Here's a search for the share of Ge replaced by Si at which ZrAgGe2 (P4/nmm) has a density of 7.542 g/cm³ (tolerance 0.090 g/cm³). All runs are PBEsol, done in VASP 6.6.1. The calculations can only be done at 0, 37.5, 62.5, 75 and 100 %. Any answer has to come from that set.

First run: 0 %, giving 8.149 g/cm³. Since the first run used an extreme setting and its value was too high, the search can only move one way from there. The next run, with 62.5 %, gave 7.071 g/cm³. Drawing a straight line through the last two results puts the target at roughly 35 %. The closest available setting, 37.5 %, gives 7.505 g/cm³. This one is inside the tolerance, which ends the search.